Among 11 crystals of three elements, we look for one whose density comes to 3.8 g/cm³, allowing 0.3 g/cm³. The density is obtained with LDA in GPAW 26.7.0, candidate by candidate. For every candidate the mean atomic mass is known in advance. The values are given below.

```json
[
  {"candidate": "Al3InC3", "structure": "P-6m2", "mean atomic mass (u)": 33.11},
  {"candidate": "Pd5PtGe3", "structure": "Amm2", "mean atomic mass (u)": 105.01},
  {"candidate": "ZnNiPd2", "structure": "Pmm2", "mean atomic mass (u)": 84.23},
  {"candidate": "InAlSb2", "structure": "R3m", "mean atomic mass (u)": 96.33},
  {"candidate": "Ga2BP3", "structure": "I-4m2", "mean atomic mass (u)": 40.53},
  {"candidate": "VCu3Se4", "structure": "P-43m", "mean atomic mass (u)": 69.68},
  {"candidate": "ZrSnS4", "structure": "P-3m1", "mean atomic mass (u)": 56.36},
  {"candidate": "Hf3SnO8", "structure": "P-4m2", "mean atomic mass (u)": 65.18},
  {"candidate": "Si7GeC8", "structure": "F-43m", "mean atomic mass (u)": 22.83},
  {"candidate": "Ti2TaAg3", "structure": "P4/mmm", "mean atomic mass (u)": 100.05},
  {"candidate": "MgZnSe2", "structure": "P-6m2", "mean atomic mass (u)": 61.91}
]
```

In the search that follows, one guide is the trend seen earlier for crystals of three elements: where the mean atomic mass is higher, the density is mostly higher as well.

The search starts with Pd5PtGe3. Its density is 12.1 g/cm³. This is too high, so a crystal with a lower mean atomic mass comes next: Al3InC3, with 33.11 u. It gives 4.2 g/cm³. Drawing a straight line through the last two points, one expects the target at a mean atomic mass of roughly 29.47 u. The nearest remaining crystal is Si7GeC8, with 22.83 u, which yields 3.6 g/cm³. That matches the target of 3.8 g/cm³ within the tolerance, so this is the crystal that was looked for.